### Step by step: matching a target bulk modulus among crystals of space group Pmmm

The task is to pick, from 10 crystals of space group Pmmm, a crystal whose bulk modulus is 43.1 GPa, give or take 3.0 GPa. Each candidate is calculated in turn with PET-OMat-S, using UPET 0.3.1. Here are the candidates together with their volumes per atom, taken from earlier calculations.

```
candidate  volume per atom (Å³)
TiNbAl2                    16.5
Co3Pd                      12.1
Mn2AlAu                    14.8
CoCu3                      11.6
MnFeNi2                    11.7
YSc2InN4                   12.8
AlCo2Pt                    12.8
Pb4TeSe2S                  30.6
TiV3O8                     10.4
Mn2FeNi5                   11.4
```

Earlier results for crystals of space group Pmmm show that those with a larger volume per atom mostly have a lower bulk modulus. We can use this to guide our choice among the candidates.

We begin the search with YSc2InN4. The result is 170.2 GPa. To bring the value down, a crystal with a larger volume per atom is needed. Pb4TeSe2S, with a volume per atom of 30.6 Å³, gives 44.4 GPa. Because this result is within the tolerance, this crystal is the one we were looking for.